The aim is to find the share of Ga replaced by Al at which the volume per atom of GaSb (zinc blende) reaches 29.178 Å³, within 0.040 Å³. Calculations with PBEsol in VASP answer this. Runs were possible only at the settings 0, 25, 50, 75 and 100 %.

At 50 %, the calculation yields 28.952 Å³. The value falls short of the target. A second run at 25 % is needed to find the direction. It yields 28.731 Å³. By a linear estimate, the target lies at roughly 76 %. The run is made at 75 %, the nearest available setting. It returns 29.154 Å³. The result is within the tolerance. No further runs are needed.